The Debye temperature across crystals that contain antimony and the search for a target value

Using SevenNet-0 in SevenNet 0.13.0, we calculate the Debye temperature of 12 crystals that contain antimony one by one until a value of 427.0 K, within 10.0 K, is found.

Earlier calculations provide the mean nearest-neighbour distance for every candidate. These values are collected below.

```
candidate      structure  mean nearest-neighbour distance (Å)
LaSbO4            Cmc2_1                               2.0592
ScNiSb      half-Heusler                               2.6521
Al3SbAs2            P3m1                               2.4956
In4Sb2AsP            R3m                               2.6910
Sr5Sb2PO12           P-1                               2.0245
LiSbF4              R-3m                               2.1732
ZnSnSbAs      I2_12_12_1                               2.5873
Sr4Sb2O           I4/mmm                               2.8643
Nb2MnCoSb2           R3m                               2.5698
La2TaSbO8             Cm                               2.0488
LuNiSb      half-Heusler                               2.7146
AlIn2SbAs2          P3m1                               2.6046
```

Earlier results for crystals that contain antimony show that those with a larger mean nearest-neighbour distance mostly have a lower Debye temperature. This tendency guides the choice among the candidates.

Starting with ScNiSb, we obtain a Debye temperature of 274.1 K.

This is too low, so a crystal with a smaller mean nearest-neighbour distance comes next: LiSbF4, whose mean nearest-neighbour distance is 2.1732 Å. It gives 277.1 K.

Because this is too low, the search moves to Sr5Sb2PO12, a crystal with a smaller mean nearest-neighbour distance of 2.0245 Å. Its result is 421.0 K.

This crystal matches the target of 427.0 K within the tolerance and is the one that was looked for.